For WSe2 (single layer), the question is which biaxial strain in its plane yields a minimum direct gap of 1.851 eV, within 0.020 eV. The answer is sought through PBEsol calculations performed with SIESTA 5.4.2. Results can be obtained at -1, 0, +1 and +2 %. Intermediate or additional settings are not available.

At 0 %, the initial calculation yields 1.705 eV.

Being too low, the result calls for a second run to establish the direction. At -1 %, the value is 1.845 eV.

The target is thereby reached within the tolerance, which ends the search after a total of two runs.